Which of 13 point defects in crystals that contain nitrogen reaches a maximum gap near the Fermi level of 2.54 eV, within 0.08 eV? To answer this, the maximum gap near the Fermi level is calculated with PBEsol in VASP, one candidate after another.

For each of the candidates, the distance to the site's neighbours is known from previous calculations, as summarised in the table that follows.

| candidate | crystal structure | defect | mean distance to neighbours (Å) |
|---|---|---|---|
| Al2GaIn3N6 | P3m1 | Sc-doped, cell of 36 atoms | 2.0614 |
| Si2GeN4 | Imma | C-doped, cell of 28 atoms | 1.9382 |
| Si4GeSnN8 | P1 | B-doped, cell of 28 atoms | 1.6582 |
| Y3Sc3InN7 | R3m | Ga-doped, cell of 42 atoms | 2.2910 |
| Si3Ge3N8 | R3 | 12.5% C | 1.8570 |
| Ga2CdGeN4 | I-4 | In-doped, +1.5% biaxial strain in the (001) plane, cell of 32 atoms | 2.1576 |
| SrZnNF | P4/nmm | 25% La | 2.4233 |
| NaNO3 | R-3c | 25% Si | 1.5734 |
| Ge3N4 | I-43d | 16.7% In | 2.0421 |
| ScIn3N4 | P3m1 | O-doped, cell of 32 atoms | 2.1780 |
| Sc3In2N5 | C2/m | Pb-doped, cell of 30 atoms | 2.3914 |
| YSc5GaN7 | Cm | 7.14% S | 2.4293 |
| Mg3BN3 | P6_3/mmc | F-doped, cell of 42 atoms | 1.9834 |

Earlier results for point defects in crystals that contain nitrogen show that those with a larger distance to the site's neighbours mostly have a smaller maximum gap near the Fermi level, and this trend guides the choice of candidates. Starting with SrZnNF with 25% La, the calculation gives a maximum gap near the Fermi level of 1.32 eV. This falls short of the target, and the search therefore turns to a crystal with a smaller distance to the site's neighbours, namely F-doped Mg3BN3 (1.9834 Å). Its result is 1.40 eV. The result lies below the target, so the next candidate should have a smaller distance to the site's neighbours. This is NaNO3 with 25% Si, whose distance to the site's neighbours is 1.5734 Å, and it yields 2.54 eV. With this result, the crystal in question is identified as the one that was sought, after three runs in total.